Calculations with r2SCAN (unnamed code) were run on one candidate after the other to find which of 15 silicon-doped crystals that contain nitrogen has a substitution energy of 6.066 eV, with a tolerance of 0.200 eV. For reference, the table below lists the change in volume per atom of all candidates, taken from earlier calculations.

| candidate | crystal structure | defect | change in volume (%) |
|---|---|---|---|
| In8As5N3 | I-4m2 | Si-doped, cell of 32 atoms | -0.2 |
| AlGa4P2N3 | R3m | Si-doped, cell of 30 atoms | 4.2 |
| MgScGaSnN4 | Pm | Si-doped, cell of 32 atoms | 4.5 |
| TiN | rock salt | Si-doped, cell of 54 atoms | -0.6 |
| YN | P6_3/mmc | Si-doped, cell of 48 atoms | 2.5 |
| CrMoCN | P-6m2 | Si-doped, cell of 32 atoms | 3.3 |
| In4PN3 | P-43m | Si-doped, cell of 32 atoms | 0.7 |
| AlGaAsN | Pmm2 | Si-doped, cell of 32 atoms | 4.4 |
| Al2GaInN4 | Cm | Si-doped, cell of 32 atoms | 0.3 |
| Li2PNO2 | Cmc2_1 | Si-doped, cell of 36 atoms | 1.6 |
| Sc2InN3 | P-3m1 | Si-doped, +3% biaxial strain in the (0001) plane, cell of 24 atoms | -1.7 |
| ZrZnN2 | P3m1 | Si-doped, cell of 36 atoms | 2.9 |
| Ti2AlN | P6_3/mmc | Si-doped, cell of 32 atoms | -1.0 |
| AlGa7N8 | Cm | Si-doped, cell of 48 atoms | 3.2 |
| AlGa2In3N6 | Cm | Si-doped, cell of 36 atoms | -0.6 |

The choice of candidates was guided by earlier results for silicon-doped crystals that contain nitrogen, in which those with a larger change in volume per atom mostly show a higher substitution energy. For Si-doped TiN, the first candidate, the result is 3.799 eV. Below target. Next is Si-doped YN, chosen for its larger change in volume per atom (2.5 %), with the result 5.963 eV. Hence this crystal is the one being looked for, and no further candidates need to be examined.